**Films that contain tellurium: search for a set ionisation energy**

The aim was to find which of 10 films that contain tellurium had an ionisation energy of 6.285 eV, within 0.100 eV. The ionisation energy was calculated with HSE06@PBE in GPAW, one candidate at a time. The crystal structures had been relaxed beforehand with PBE. The following table gives the band gap of the candidates, as found in earlier calculations.

| candidate | crystal structure | film | band gap (eV) |
|---|---|---|---|
| SnPbTeS(11-20) | R3m | 6.6 Å | 0.789 |
| Cd3Te2S(100) | I-4m2 | 4.5 Å | 2.321 |
| Zn4TeSeS2(010) | Cm | 4.0 Å | 3.550 |
| CsLiTeO4(100) | I-4 | 12.1 Å | 4.517 |
| HgTe(10-10) | P3_121 | 14.9 Å | 1.405 |
| Pb2TeS(110) | P4/mmm | 9.5 Å | 0.610 |
| Mg3Te2Se(10-10) | – | 12 Å, Se at the surface | 3.127 |
| Li6TeO6(10-11) | R-3 | 10.0 Å | 4.386 |
| TeO3(100) | Pnma | 13.2 Å | 1.669 |
| Cd3TeSe2(110) | – | 13 Å, Te at the surface | 1.537 |

In earlier results for films that contain tellurium, those with a larger band gap had mostly shown a higher ionisation energy. The candidates were selected on this basis.

The search started with SnPbTeS(11-20), for which the result was 4.697 eV. The value lay below the target. Cd3Te2S(100), with a larger band gap of 2.321 eV, was calculated next and gave 5.810 eV. A linear estimate through the last two results suggested a band gap near 2.975 eV. The nearest remaining candidate, Mg3Te2Se(10-10) at 3.127 eV, yielded 6.320 eV. This crystal was the one sought, and no further candidates were examined.